Tuning the band gap of InP (wurtzite) through the biaxial strain in the (10-10) plane

The aim of this part of the work was to locate the biaxial strain in the (10-10) plane for which the band gap of InP (wurtzite) equals 0.73 eV within a tolerance of 0.01 eV. The calculations were carried out with PBEsol in VASP. Since runs are possible only at -2.4, -1.6, -0.8 and 0 %, the answer is restricted to these values.

The search started from -0.8 %, which gives a value of 0.67 eV.

With the value below the target and only one run available, we probed the dependence with a calculation at -2.4 %, which gives 0.72 eV. The result is thus within the tolerance, and the search concluded after two runs in total.